Which of 11 crystals that contain tin has a minimum direct gap of 0.4 eV, within 0.1 eV? The minimum direct gap is calculated with HSE06 in the unnamed code, one candidate at a time. Structural relaxation was done in advance, with rVV10. The candidates and their known mean atomic masses:

| candidate | structure | mean atomic mass (u) |
|---|---|---|
| SnSeS | Cm | 76.58 |
| ZnSn3O4 | P4mm | 60.69 |
| ZrSn3S8 | P-3m1 | 58.65 |
| SnSe | Pnma | 98.84 |
| ZrSnSeS3 | P3m1 | 64.18 |
| SnO | wurtzite | 67.35 |
| SnBiSbSe4 | R3m | 109.33 |
| Sn3Se2S4 | P-3m1 | 71.37 |
| SnBiSbTe4 | R3m | 137.12 |
| CdSn3O4 | P4mm | 66.57 |
| CdSn5S6 | Cmm2 | 74.86 |

For crystals that contain tin, earlier results link a higher mean atomic mass to a smaller minimum direct gap in most cases. Candidates are chosen with this in mind. First, SnSeS is calculated. Result: 1.5 eV. Too high. A crystal with a higher mean atomic mass is chosen, SnBiSbSe4 (109.33 u), and gives 0.4 eV. With 0.4 eV, SnBiSbSe4 meets the target. The search ends after two runs.